The aim is the pressure at which the mean nearest-neighbour distance of TiN (rock salt) comes to 2.092 Å, within 0.001 Å. The runs use PBEsol in the unnamed plane-wave code. No setting other than 0, 1.5, 3, 4.5 and 6 GPa can be run.

The first run, at 0 GPa, gives 2.102 Å. The value so far is too high. Since pressure usually brings the atoms closer together, the next run uses 1.5 GPa, which gives 2.099 Å. Drawing a straight line through the last two points puts the target near 5.0 GPa. At 4.5 GPa, the nearest available setting, the value is 2.092 Å. That result meets the target of 2.092 Å within the tolerance. The search stops after three runs.